This section looks at the mean nearest-neighbour distance of AlP (zinc blende). We look for the pressure where it equals 2.335 Å, within 0.002 Å. All runs use PBEsol in GPAW. The runs are limited to 0, 1.5, 3 and 4.5 GPa.

We start at 3 GPa. The result is 2.346 Å.

The result was too high, so the setting had to change. From physics, pressure usually brings the atoms closer together. This points to 4.5 GPa, which gave 2.334 Å.

That is close enough to the target of 2.335 Å. The search stops here.